At which shear strain between [010] and [100] does the mean nearest-neighbour distance of FeCo (Cmme) reach 2.414 Å, within 0.002 Å? Calculations with EAM in LAMMPS 22 Jul 2025 are used to find out. Runs can be done only at 0, +1.12, +2.25 and +3.38 %, and at no other settings.

First up is +1.12 %, giving 2.440 Å. This is too high, and the right direction is not yet known. At +3.38 %, the second run gives 2.414 Å. This result is within tolerance, and the search is done.